Exercise: at which biaxial strain in the (0001) plane does the volume per atom of GeTe (R3m) reach 25.36 Å³, within 0.05 Å³? We answer this with calculations using LDA in VASP. Calculations are available only at -2, -1, 0, +1 and +2 %.

Start with 0 %. The calculation returns 25.66 Å³. We have a value that is too high. It is known that stretching a crystal usually gives it more volume. This points to -2 % as the next setting. That run gives 25.10 Å³.

Fit a straight line to the last two points. The target falls at about -1.1 %. So the next run is at -1 %. It gives 25.38 Å³. The target of 25.36 Å³ is reached within the tolerance. The search ends after three runs.

The next table sums up every run described above. The order is the order of the runs.

\begin{tabular}{lr}
\hline
strain (\%) & volume per atom (Å³) \\
\hline
0 & 25.66 \\
-2 & 25.10 \\
-1 & 25.38 \\
\hline
\end{tabular}